At which pressure does the density of Si5Ge (P2/m) reach 2.92 g/cm³, within 0.01 g/cm³? Calculations with Tersoff in LAMMPS answer this. A run can be set up at 0, 1, 2 and 3 GPa, but not at any other setting.

The first setting is 0 GPa, and it gives 2.89 g/cm³. So far the result is too low. It is known that pressure raises the density. This points to 2 GPa as the next setting, which gives 2.94 g/cm³. Drawing a straight line through the last two results puts the target near 1.2 GPa. The next run is at 1 GPa, the nearest setting available, and gives 2.92 g/cm³. That meets the target within the tolerance, so the search finishes with three runs.